Matching a set density for In5Au6Bi (R32) by varying the strain along [1-100] under uniaxial stress

At which strain along [1-100] under uniaxial stress does the density of In5Au6Bi (R32) come to 11.859 g/cm³, within 0.004 g/cm³? Calculations with HSE12, run in the unnamed code, are used to find out. Runs can be carried out at 0, +1.5, +3 and +4.5 %, and nowhere in between.

The first run, at +3 %, gives 11.812 g/cm³. At this stage the result is too low. It is known that stretching a crystal usually lowers its density, so the search moved to +1.5 %, which gave 11.847 g/cm³. This moved towards the target but fell short. A run further on, at 0 %, gives 11.859 g/cm³. The result is within the tolerance, and no further runs are needed.